This entry documents a search among 15 crystals of the CsCl type for a Debye temperature of 113 K (tolerance 20 K), evaluating candidates individually with PET-OMAD-S in UPET.

The mean nearest-neighbour distance of each candidate is known from earlier calculations and is listed below.

```
candidate	mean nearest-neighbour distance (Å)
AlCo	2.444
RbBr	3.528
YCu	2.965
GaRh	2.587
CsAu	3.602
ScRu	2.740
TiFe	2.526
GaIr	2.615
RbI	3.770
LiHg	2.817
BeAu	2.537
ZrRu	2.797
YCd	3.195
AlRh	2.572
BaHg	3.547
```

The search draws on a tendency seen in earlier results for crystals of the CsCl type, where those with a larger mean nearest-neighbour distance mostly have a lower Debye temperature. The first calculation, for GaIr, yields 299 K. As the result exceeds the target, the next candidate should have a larger mean nearest-neighbour distance. YCd, with 3.195 Å, yields 216 K. To bring the result down, a crystal with a larger mean nearest-neighbour distance is chosen, namely BaHg at 3.547 Å, and it yields 134 K. The straight line through the two most recent results reaches the target at a mean nearest-neighbour distance of about 3.637 Å. CsAu, whose mean nearest-neighbour distance of 3.602 Å is nearest, yields 105 K. This value lies within the tolerance, which identifies the crystal sought. The search stops after four runs.